**Finding the biaxial strain in the (001) plane that gives Al6As5P (Pm) a target mean nearest-neighbour distance**

Goal: a mean nearest-neighbour distance of 2.417 Å (tolerance 0.004 Å) for Al6As5P (Pm), by adjusting the biaxial strain in the (001) plane. Method: r2SCAN in VASP 6.6.1. The available settings are limited to -4.5, -3, -1.5 and 0 %, and I have no runs at any other value.

At 0 %, the first result was 2.428 Å. The last value was too high. Because stretching a crystal usually moves its atoms apart, I chose −1.5 % for the next run, and it gave 2.409 Å. I found no setting that gives 2.417 Å within the tolerance. The settings −1.5 % and 0 % are adjacent, and their results lie on either side of the target without reaching it. Of the two, −1.5 % comes closest with 2.409 Å. Interpolating linearly, the target would be reached at about −0.9 %.